The share of Y replaced by Ga is sought at which YCuO2 (P6_3/mmc) has a volume per atom of 11.40 Å³ within 0.20 Å³. Each run is a SevenNet-l3i5 calculation in SevenNet. Settings other than 0, 25, 50, 75 and 100 % are not available.

The search begins at 50 %, giving 13.46 Å³. This is too high, and one run does not show which way to go, so a second run follows at 100 %. It gives 11.35 Å³. This meets the target within the tolerance, and no further runs are needed. Interpolated between runs, 11.40 Å³ corresponds to about 98.8 %.